**Which of the crystals of the CsCl type has the wanted longitudinal speed of sound**

This search covers 9 crystals of the CsCl type. The target is a longitudinal speed of sound of 7.062 km/s, within 0.200 km/s, and each candidate gets its own LDA run in VASP. For each candidate, the mean nearest-neighbour distance is known from earlier calculations:

| candidate | mean nearest-neighbour distance (Å) |
|---|---|
| MnFe | 2.38 |
| AlRu | 2.56 |
| YAg | 3.07 |
| CaHg | 3.17 |
| LiMg | 2.91 |
| TaNb | 2.83 |
| MgHg | 2.94 |
| SrHg | 3.34 |
| MgRh | 2.64 |

In crystals of the CsCl type, a lower longitudinal speed of sound mostly goes with a larger mean nearest-neighbour distance, according to earlier results. This guides the search.

We calculate LiMg first and get 6.276 km/s. This is too low, so we pick a crystal with a smaller mean nearest-neighbour distance: TaNb, at 2.83 Å. It gives 4.570 km/s. TaNb does not follow the rule of thumb and lands further off. The mean nearest-neighbour distance is not the whole story. We go on. Since the result is too low, the next candidate has a smaller mean nearest-neighbour distance: MnFe, at 2.38 Å, giving 7.017 km/s. This is the crystal we wanted. We stop here.